At which biaxial strain in the (001) plane does the minimum direct gap of KNaPt4Se3S3 (Cm) come to 1.818 eV, within 0.009 eV? We answer this with calculations using HSE06@PBE in GPAW 26.7.0. The crystal structures had been relaxed with PBE before these calculations. The settings available for the runs were -1.6, -0.8, 0, +0.8 and +1.6 %, and no others.

The first run, at -1.6 %, gives 1.845 eV. Our first run used the outermost setting there is, and the value it gave is too high. That leaves just one side to explore, so we move on to 0 %, which yields 1.747 eV. A straight line through the last two runs reaches the target at about -1.16 %. The nearest available setting is -0.8 %, which gives 1.799 eV. Between the neighbouring settings -1.6 % and -0.8 %, the result passes from one side of 1.818 eV to the other, yet neither value is within the tolerance. We therefore keep -0.8 %, which gives 1.799 eV. A straight line through the two results suggests that the target would be met at about -1.13 %.